# Finding a crystal with a given ionisation energy among films with (11-20) faces

Using HSE06 in VASP 6.6.1, we calculate the ionisation energy of 15 films with (11-20) faces one at a time until we find one that reaches 5.161 eV within 0.090 eV. All crystal structures had first been relaxed with PBE, and the calculations were then carried out on those structures.

The table below gives the band gap of every candidate, taken from earlier calculations.

```
candidate,crystal structure,film,band gap (eV)
CsRbI2(11-20),–,"11 Å, Rb at the surface",4.36
Ge2SnTe2Se(11-20),P3m1,8.5 Å,1.12
Al5As4P(11-20),R3m,6.0 Å,0.96
GaIn2As3(11-20),P3m1,8.6 Å,1.49
MgZrN2(11-20),R-3m,9.7 Å,2.35
Si(11-20),R-3,"16.5 Å, H-capped",0.82
Al5As2P3(11-20),R3m,5.9 Å,1.01
Cd2SeS(11-20),P3m1,6.4 Å,2.77
ZnS(11-20),R3m,7.7 Å,3.76
Mg5Se2S3(11-20),R3m,8.2 Å,3.98
ZnCdSeS(11-20),P3m1,8.2 Å,2.78
Si2Sn(11-20),P-3m1,"4.1 Å, H-capped",2.69
AlB3N4(11-20),P3m1,4.1 Å,2.95
Al2GaSb3(11-20),P3m1,8.8 Å,1.35
AlGa2SbAs2(11-20),P3m1,4.2 Å,2.18
```

Since earlier results for films with (11-20) faces mostly pair a larger band gap with a higher ionisation energy, we can use the band gap to steer the search among these candidates. Beginning with CsRbI2(11-20), we find an ionisation energy of 5.935 eV. As the last result is too high, we pick AlB3N4(11-20), whose band gap of 2.95 eV is smaller, and find 6.055 eV. The rule of thumb fails for AlB3N4(11-20), whose result lies further from the target, and this reminds us that the band gap is not the only influence. We carry on with the search. Since the result is too high, GaIn2As3(11-20) comes next. Its band gap of 1.49 eV is smaller. The calculation gives 5.350 eV. The straight line through the two most recent results reaches the target at a band gap of about 1.10 eV. Choosing the nearest remaining crystal, Ge2SnTe2Se(11-20) with 1.12 eV, we find 5.089 eV. Since this is within the tolerance of the target, this crystal is the one we were looking for.